This search looks for the pressure that brings the lattice parameter c of Si3Ge (P-4m2) to 5.449 Å, to within 0.005 Å, using Tersoff calculations in LAMMPS. Calculations can be performed at 0, 1.5, 3 and 6 GPa only.

A first calculation at 0 GPa gives 5.475 Å. 1.5 GPa is chosen next because the value is too high and pressure usually shortens the lattice parameters. The calculation returns 5.446 Å. The target of 5.449 Å is met within the tolerance after two runs.